I used PBEsol in GPAW 26.7.0 to find which of 15 crystals that contain nitrogen reaches a band gap of 2.01 eV. The tolerance was 0.09 eV, and each run covered one candidate. The geometries come from an earlier relaxation with PBE. That is not the method behind the values here.

For all candidates, the mean atomic mass is known beforehand:

```
candidate    structure  mean atomic mass (u)
InBPN             P3m1                 42.65
Hf4CN             Cmmm                123.33
HgSiSbN           P3m1                 91.11
HfSi5N8            I-4                 30.78
Hf5SiN8            I-4                 73.76
Tl3Se2SN            Cm                116.74
CdSiN2             R3m                 42.13
Al2InP2N         I-4m2                 40.79
AlGaPN            P3m1                 35.42
AlInBN3             Cm                 32.44
AlGaSbN         Pmc2_1                 58.12
ZrSi4GeN8           P1                 27.73
HfSi3GeSnN8         Pm                 40.44
Mn2GaCoN        P4/mmm                 50.51
AlGa2N3           P3m1                 34.74
```

I went by a trend seen in earlier results for crystals that contain nitrogen. Those with a higher mean atomic mass mostly have a smaller band gap.

1. AlGaSbN came first. Its band gap is 0.00 eV.
2. This falls short. ZrSi4GeN8 has a lower mean atomic mass, 27.73 u, so I tried it next. It gives 2.27 eV.
3. Joining the last two results with a straight line, the target falls at a mean atomic mass of about 31.21 u. Of the remaining crystals, HfSi5N8 is closest, at 30.78 u. It gives 3.30 eV.
4. With HfSi5N8, the rule of thumb failed. Other factors besides mean atomic mass matter here. Since the value exceeds the target, we choose a higher mean atomic mass: Mn2GaCoN (50.51 u), which gives 0.00 eV.
5. A straight line through the last two results puts the target at a mean atomic mass of about 38.49 u. HfSi3GeSnN8 comes nearest among those left, at 40.44 u. It gives 1.95 eV.

So this is the crystal that meets 2.01 eV.